We want the strain along [001] under uniaxial stress at which ScIn2N3 (Cmc2_1) has a volume per atom of 15.276 Å³. A deviation of up to 0.005 Å³ is acceptable. The calculations use PBEsol in SIESTA 5.4.2. Only the settings -1, -0.5, 0, +0.5 and +1 % are available for the calculations.

Start with a run at -0.5 %. This gives 15.224 Å³. Physics helps here: stretching a crystal usually gives it more volume. The current value is too low. So we move to 0 %. Its result is 15.249 Å³. We draw a straight line through the last two results. It meets the target near +0.54 %. We run at +0.5 %, the closest setting, and get 15.277 Å³. That is close enough to 15.276 Å³. No further run is needed.